The question here is at which biaxial strain in the (0001) plane the mean nearest-neighbour distance of ZrSiC2 (P3m1) reaches 1.9891 Å, within 0.0008 Å. We'll answer it with PET-OMat-S calculations in UPET 0.3.1. We can only run it at -1.6, -0.8, 0, +0.8 and +1.6 %, so those are the settings to pick from.

The first run, at 0 %, gives 1.9967 Å.

So far the result is too high. The physics helps here: stretching a crystal usually moves its atoms apart. Following that, we pick −0.8 %, which comes out at 1.9927 Å.

From a straight line through the last two runs, the target should be around −1.52 %. We run at −1.6 %, the nearest available setting, and get 1.9887 Å.

This result meets the target within the tolerance, and with three runs made, we're finished.

Here are all the runs from above, in the order we did them.

| strain (%) | mean nearest-neighbour distance (Å) |
|---|---|
| 0 | 1.9967 |
| −0.8 | 1.9927 |
| −1.6 | 1.9887 |